The question here is what biaxial strain in the (0001) plane brings the mean nearest-neighbour distance of Zn2Cd2SeS3 (P3m1) to 2.424 Å, to within 0.002 Å. Calculations with PBEsol in VASP 6.6.1 answer it. For this check, the available settings are -3, -1.5, 0, +1.5 and +3 %, so the answer has to come from one of those.

The first calculation, at 0 %, gives 2.407 Å. Stretching a crystal usually moves its atoms apart. Given that the value is too low, +3 % is the sensible next setting, and it gives 2.423 Å. That is within the tolerance, so the search stops here.